**Candidate search for a specified maximum zone-centre phonon frequency without LO shift among crystals of three elements**

Among 10 crystals of three elements, a crystal with a maximum zone-centre phonon frequency without LO shift of 956.82 cm⁻¹, within 30.00 cm⁻¹, was sought. Candidates were calculated one after another using PBE in VASP 6.6.1. For each candidate, the mean atomic mass was known beforehand:

| candidate | mean atomic mass (u) |
|---|---|
| NaAg3I4 (P-43m) | 106.8 |
| TiCO4 (I4_1/amd) | 20.6 |
| CdSnF6 (R-3) | 43.1 |
| ZnAlAu (half-Heusler) | 96.4 |
| Ba2ZrO4 (I4/mmm) | 61.4 |
| Hf2CN (P-3m1) | 95.7 |
| ZnSnO3 (R32) | 46.4 |
| BaNa2S2 (P-3m1) | 49.5 |
| CdPbH4 (P4/mmm) | 53.9 |
| Zr3HfS8 (P-4m2) | 59.1 |

The choice was guided by earlier results for crystals of three elements: in most of them, a higher mean atomic mass came with a lower maximum zone-centre phonon frequency without LO shift.

1. The first calculation, for Zr3HfS8, gave 364.66 cm⁻¹.
2. Since the last result fell short of the target, TiCO4 was tried next, as its mean atomic mass of 20.6 u was lower. It gave 976.38 cm⁻¹.

The tolerance was met with this crystal, and the search ended.